Problem: which of the 9 crystals of four elements has a formation energy of -0.5045 eV/atom, to within 0.0700 eV/atom? The formation energy is calculated with LDA in VASP, one candidate at a time. The candidates and their volumes per atom, as found in earlier calculations, are given in the table.

```
candidate    structure  volume per atom (Å³)
HfTaCrN3          P3m1                  9.84
BiSbTe2Se          R3m                 30.00
Pd2Pt2Si3Ge         Pm                 14.87
SrCaTi2O6         Imm2                 11.15
LaRu3SiGe     P6_3/mmc                 16.52
Ag2SiTeO6           R3                 11.82
YScIn2N4          P2/m                 12.36
Ti2SnPb3O9        Cmmm                 12.27
ZrTaNb2N4         P3m1                 10.57
```

For crystals of four elements, earlier results show the formation energy is mostly higher where the volume per atom is larger. That points the way.

First, Pd2Pt2Si3Ge: -0.6541 eV/atom.

Below target, so the next candidate has a larger volume per atom. This is LaRu3SiGe, at 16.52 Å³, giving -0.5088 eV/atom.

We have found the crystal matching -0.5045 eV/atom, after two runs.